## A density to order: picking from crystals that contain oxygen

To find which of 11 crystals that contain oxygen reaches a density of 6.03 g/cm³, to within 0.10 g/cm³, the candidates go through PBE+U+D3(BJ)-ATM calculations in the unnamed plane-wave code one at a time. The mean atomic masses of all candidates are known from the start:

| candidate | structure | mean atomic mass (u) |
|---|---|---|
| ZrTiO4 | Pnc2 | 34 |
| BaSc2HfO6 | R32 | 50 |
| Ce3ZrO8 | P4/mmm | 53 |
| BaSc2ZrO6 | R32 | 41 |
| Ti2SiSnO8 | I-4m2 | 31 |
| ZnSn3O4 | I4mm | 61 |
| BaSc2SnO6 | R32 | 44 |
| Ce3HfO8 | P4/mmm | 61 |
| ZrHfO4 | Pnc2 | 56 |
| Hf2SiSnO8 | I-4m2 | 53 |
| ScAlCu2O4 | P-3m1 | 33 |

Earlier results for crystals that contain oxygen show that those with a higher mean atomic mass mostly have a higher density. This guides the choice of the next candidate.

For ZrHfO4, the first candidate, the result is 7.42 g/cm³.

The result lies above the target. We move to a crystal with a lower mean atomic mass, BaSc2ZrO6 (41 u), and get 5.21 g/cm³.

Since the result is too low, the search turns to BaSc2HfO6, whose mean atomic mass is higher at 50 u. Its result is 6.32 g/cm³.

The result is too high. Aiming lower, we pick a candidate with a lower mean atomic mass, namely BaSc2SnO6 with 44 u, and obtain 5.43 g/cm³.

BaSc2HfO6 gave the closest result, 6.32 g/cm³, but it does not settle the question. The runs so far and the rule guiding the search suggest that the crystal in question would have a mean atomic mass from 44 u to 50 u. No untried candidate falls within those bounds, so the search ends here without a hit.